This section describes a search for the biaxial strain in the (100) plane that brings the mean nearest-neighbour distance of ZnCd6Te6S (Cm) to 2.7006 Å, with a tolerance of 0.0007 Å. All runs use PET-OMat-S+D3(BJ) in UPET 0.3.1. Calculations can be performed only at -0.5, 0, +0.5 and +1 %.

The first run is made at 0 % and gives 2.6908 Å.

The next setting is +1 %, since the value so far is too low and stretching a crystal usually moves its atoms apart. The run with +1 % returns 2.7005 Å. The search therefore ends, the target of 2.7006 Å having been reached within the tolerance after two runs.